# Setting the basal-plane lattice thermal conductivity at 300 K of Al2GaN3 (P4/nmm) by variation of pressure

The question addressed was at what pressure the basal-plane lattice thermal conductivity at 300 K of Al2GaN3 (P4/nmm) would be 45.2 W/(m K), with a tolerance of 1.0 W/(m K). It was answered by a series of PET-OMAD-S calculations in UPET. Only the settings 0, 5, 10 and 20 GPa were accessible to the calculations.

Starting at 0 GPa, the calculation gave a value of 21.1 W/(m K).

Because the opening run sat at an extreme of the range and its result fell short of the target, the search continued from the one side left open. Setting 5 GPa was tried next and yielded 26.6 W/(m K).

A linear estimate from the last two runs placed the target near 21.9 GPa. The run was made at the closest available setting, 20 GPa, and gave 44.5 W/(m K).

This value satisfied the tolerance set for the target, and the search finished after three runs in total.